### Finding a crystal with a chosen substitution energy among sulfur-doped crystals that contain fluorine

We have 8 sulfur-doped crystals that contain fluorine and want one whose substitution energy is 4.69 eV, give or take 0.20 eV. We calculate the substitution energy for one candidate after another with PBEsol in Quantum ESPRESSO.

Here is the change in volume per atom for each candidate, taken from earlier calculations.

| candidate | crystal structure | defect | change in volume (%) |
|---|---|---|---|
| PbBrF | P4/nmm | S-doped, cell of 24 atoms | -0.86 |
| LiHF2 | R-3m | S-doped, cell of 32 atoms | 7.50 |
| Ba2HF3 | R3m | S-doped, cell of 24 atoms | 5.03 |
| Al2GaF9 | Cmmm | S-doped, cell of 24 atoms | 5.06 |
| Cs2IF | P4/mbm | S-doped, cell of 32 atoms | -1.85 |
| SrSnF4 | R-3m | S-doped, cell of 24 atoms | 4.39 |
| SrF2 | fluorite | S-doped, cell of 24 atoms | 5.99 |
| LiF | wurtzite | S-doped, cell of 36 atoms | 4.95 |

If we look at earlier results for sulfur-doped crystals that contain fluorine, a larger change in volume per atom mostly comes with a higher substitution energy. We choose the next candidate with that in mind.

1. We begin with S-doped SrF2 and get 7.15 eV.
2. That is too high, so we pick a crystal with a smaller change in volume per atom: S-doped PbBrF, at -0.86 %, which gives 2.52 eV.
3. Since we're below the target, we try S-doped SrSnF4, with its larger change in volume per atom of 4.39 %. It gives 4.68 eV.

That is the one we want, so we stop the search after three runs.